Question: at what strain along [001] under uniaxial stress is the minimum optical phonon frequency of BaSnO3 (cubic perovskite) equal to 123.5 cm⁻¹, within 0.5 cm⁻¹? Method: rVV10 calculations with VASP. Only the settings -1, 0, +1 and +2 % are available for runs.

We start at 0 % and get 122.5 cm⁻¹. We are too low, and a single run says nothing about the direction. So we also run at +1 %, which gives 119.0 cm⁻¹. That step went the wrong way, so we try -1 %, on the other side. It gives 123.8 cm⁻¹. The result is within the tolerance, so no more runs are needed. The search took three runs.